**The mean nearest-neighbour distance of AlN (rock salt) as a function of biaxial strain in the (110) plane**

The aim is the biaxial strain in the (110) plane that brings the mean nearest-neighbour distance of AlN (rock salt) to 1.9505 Å within 0.0050 Å. The calculations use MEAM in LAMMPS. Calculations are available only at -4.5, -3, -1.5 and 0 %.

At 0 %, the first calculation yields 2.0456 Å. It is known that stretching a crystal usually moves its atoms apart. As the result was too high, the search moved to −3 % and obtained 1.9842 Å. A straight line through the two most recent points meets the target near −4.6 %. The run at −4.5 %, the nearest possible setting, yields 1.9536 Å. This value falls within the tolerance, and no further runs are needed.